Which of 13 crystals of space group Pmm2 has a Debye temperature of 210.3 K, within 7.0 K, is determined with GFN1-xTB in tblite, the Debye temperature being calculated for one candidate at a time. The table below lists the mean nearest-neighbour distance of the candidates as known from earlier calculations.

```
candidate     mean nearest-neighbour distance (Å)
Si5Sn3                                       2.48
GaIn5BiP5                                    2.59
Si5Ge6Sn                                     2.46
In4As3P                                      2.61
Al5GaAs3P3                                   2.39
Al4SbAsP2                                    2.40
Al3Ga3AsP5                                   2.41
Al5BAs6                                      2.30
GaAl3As4                                     2.42
AlGa5As4P2                                   2.45
In2AsP                                       2.60
Al3BAsP3                                     2.28
Al4GaInAs4P2                                 2.39
```

Earlier results for crystals of space group Pmm2 show that a larger mean nearest-neighbour distance mostly goes with a lower Debye temperature. This is used to guide the choice.

The first candidate is Al5GaAs3P3, for which a Debye temperature of 377.0 K is obtained. The value lies above the target. The next candidate, In4As3P, has a larger mean nearest-neighbour distance (2.61 Å) and yields 187.0 K. With a straight line through the last two results, the target is placed at a mean nearest-neighbour distance of about 2.58 Å. Of the candidates left, GaIn5BiP5 is nearest, at 2.59 Å, and the result is 214.8 K. The target is met by this crystal, so no further candidates are examined.